At which biaxial strain in the (100) plane does In2TeS (Fmmm) have an in-plane stress of −0.4 GPa, within 0.1 GPa? The calculations below, done with PET-MAD-S 1.6 in UPET, answer this. We can only run the calculations at -2, -1, +1 and +2 %.

Starting at +2 % gives 0.7 GPa. The value so far is too high. Since more stretching needs more tensile stress, the next run was −1 %, which gave −0.4 GPa. The result is within the tolerance. The search is finished after two runs.